This search looked for the shear strain between [11-20] and [1-100] at which La2O3 (P-3m1) had a mean nearest-neighbour distance of 2.4085 Å, within 0.0008 Å. All runs used WC in SIESTA. Only the settings 0, +1.8, +3.6 and +5.4 % were accessible to the calculations.

The first run, at 0 %, gave 2.4246 Å. The opening run sat at one end of the range of settings, and its result was too high. That left settings on one side only, and the run at +3.6 % that followed gave 2.4139 Å.

The last two runs, joined by a straight line, pointed to about +5.4 %. The next run was therefore made at +5.4 %, the nearest available setting, and gave 2.4086 Å. This met the requirement, and no further runs were made.